Searching among films that contain zirconium for a chosen density of states near the Fermi level

One at a time, 9 films that contain zirconium are examined with PBEsol in GPAW 26.7.0 to find a crystal whose density of states near the Fermi level comes to 0.555 states/eV per atom, within 0.030 states/eV per atom.

Earlier calculations provide the mean nearest-neighbour distance of each candidate, as listed below.

```
candidate         crystal structure                     film  mean nearest-neighbour distance (Å)
ZrSi(001)                      Pnma                   10.6 Å                               2.5623
Zr2Ir(101)                   I4/mcm                   10.6 Å                               2.6728
Zr2Hf3C5(010)                  Immm                    9.3 Å                               2.2672
RbZrFeAs2(100)                I-4m2                    4.2 Å                               2.6350
ZrTaC2(11-20)                  R-3m                    8.0 Å                               2.1652
Zr2SiGe(100)                 Pmn2_1                    3.8 Å                               2.6032
Zr2ZnPd(110)                      –  10 Å, Pd at the surface                               2.8058
Zr3Ru2MoSi3(010)               Amm2                   17.7 Å                               2.5543
ZrTiN2(110)                  P4/mmm                   11.0 Å                               2.1433
```

The choice of candidates is guided by a trend seen in earlier results for films that contain zirconium, in which a larger mean nearest-neighbour distance is mostly accompanied by a higher density of states near the Fermi level.

For ZrTaC2(11-20), the first crystal examined, the result is 0.295 states/eV per atom. The last result lies below the target, which points to a crystal with a larger mean nearest-neighbour distance. Zr2Hf3C5(010), at 2.2672 Å, produces 0.160 states/eV per atom. The result for Zr2Hf3C5(010) moved away from the target, against the rule of thumb, so the mean nearest-neighbour distance is evidently not all that counts. The search continues. With the value below the target, Zr3Ru2MoSi3(010) is chosen for its larger mean nearest-neighbour distance of 2.5543 Å. Its result is 0.535 states/eV per atom. This crystal is therefore the one sought, and the search ends here.